### Finding the biaxial strain in the (001) plane that gives HfV3O8 (Pmmm) the wanted mean nearest-neighbour distance

Here we search for the biaxial strain in the (001) plane that gives HfV3O8 (Pmmm) a mean nearest-neighbour distance of 1.9533 Å, within 0.0020 Å. Each run is a calculation with PBEsol in GPAW. The available settings are 0, +1.5, +3 and +4.5 %, and runs can only be done at these values.

For a start, we try 0 %, which gives 1.9358 Å.

The value so far is too low. Since stretching a crystal usually moves its atoms apart, the next run uses +1.5 %, and it gives 1.9539 Å. With 1.9539 Å at +1.5 %, we have reached the target of 1.9533 Å, after two runs.